Among 10 crystals of three elements, one with a longitudinal speed of sound of 7.208 km/s (within 0.200 km/s) is sought. Candidates are calculated one after the other with PBEsol in Quantum ESPRESSO. Values of mean nearest-neighbour distance known from earlier calculations are listed below for each candidate:

```
candidate	structure	mean nearest-neighbour distance (Å)
Hg4Se3S	P-4m2	2.62
TaAlFe2	Heusler	2.53
Rb2BrF	P4/mmm	3.22
AlBN2	P-4m2	1.69
Al2RuOs	P4/mmm	2.58
Al4PN3	R3m	1.95
Cu4I3Cl	P-43m	2.43
Cs3KH4	Pm-3m	3.07
InB3P4	P-4m2	2.05
NaNbO3	R3c	2.00
```

Since earlier results for crystals of three elements show that a lower longitudinal speed of sound is mostly found together with a larger mean nearest-neighbour distance, the candidates were chosen accordingly.

1. Al4PN3 was calculated first and gives 8.885 km/s.
2. This is too high, so a crystal with a larger mean nearest-neighbour distance is taken next: InB3P4, with a mean nearest-neighbour distance of 2.05 Å. It gives 7.806 km/s.
3. The value is too high. A candidate with a larger mean nearest-neighbour distance, Cu4I3Cl at 2.43 Å, was calculated next and yields 3.527 km/s.

No crystal meeting the criterion was identified in three runs. The required mean nearest-neighbour distance is estimated to lie between 2.05 Å and 2.43 Å, judging from the results obtained and the rule followed in the search. None of the candidates not yet computed has a value in that range. The best result was recorded for InB3P4: 7.806 km/s.